At what share of Hf replaced by Ti does HfO2 (P4_2/nmc) reach a lattice parameter a of 3.4258 Å, within 0.0090 Å? I addressed this with a series of PBEsol calculations in CP2K 2026.2. Calculations can be carried out only at the following settings: 0, 25, 50, 75 and 100 %.

My first run used 0 % and gave a value of 3.5474 Å. Starting from an extreme setting gave a value that was too high. With every remaining setting on one side, 50 % was tried next, and the result was 3.4810 Å.

The last two runs, joined by a straight line, point to about 92 %. At 100 %, the closest available setting, I obtained 3.3709 Å. A linear estimate from the last two runs places the target near 75 %. I therefore ran at 75 %, the closest setting available, and obtained 3.4205 Å. This is close enough to 3.4258 Å to fall within the tolerance, so no further runs were needed.